Finding among crystals that contain strontium a crystal with a given refractive index

Which of 12 crystals that contain strontium has a refractive index of 2.15, within 0.02? The refractive index is calculated for one candidate at a time with PBEsol in the unnamed code.

Previous calculations have determined the minimum direct gap of each candidate. These values are collected in the table below.

| candidate | minimum direct gap (eV) |
|---|---|
| SrZnO2 (Cmcm) | 2.12 |
| BaSrTi2O6 (Cm) | 2.37 |
| Sr3V2O8 (R-3m) | 3.82 |
| BaSrTi2O6 (R3m) | 2.13 |
| SrHfO3 (R-3) | 4.63 |
| SrCaZr2O6 (P4/mmm) | 3.58 |
| SrSiO3 (cubic perovskite) | 3.68 |
| Sr2SiGeN4 (I-4) | 3.50 |
| BaSrZr2O6 (Imm2) | 3.60 |
| SrBi2O6 (P-31m) | 1.60 |
| SrBiIO2 (Cmcm) | 3.23 |
| BaSrTe2 (R-3m) | 2.02 |

The choice of candidates is guided by earlier results for crystals that contain strontium: there, a larger minimum direct gap mostly comes with a lower refractive index.

The first crystal to be calculated is SrHfO3, and the result is 1.98.

Since the value is too low, a candidate with a smaller minimum direct gap is chosen next. This is Sr3V2O8, whose minimum direct gap is 3.82 eV, and its result is 1.98.

Because the value is too low, the search turns to SrBiIO2, which has a smaller minimum direct gap (3.23 eV). The calculation gives 2.25.

By a straight line through the two latest results, the target lies near a minimum direct gap of 3.45 eV. So next is Sr2SiGeN4, at 3.50 eV: 2.34.

With Sr2SiGeN4, the result moved away from the target instead of toward it. The minimum direct gap is a useful guide but not a complete one, and the search continues. To bring the value down, the next candidate should have a larger minimum direct gap. The choice is SrSiO3, at 3.68 eV, which gives 1.99.

The last result falls short of the target, so SrCaZr2O6 is calculated next, with a smaller minimum direct gap of 3.58 eV. It gives 2.16.

This crystal is the one that was looked for, so the search ends here.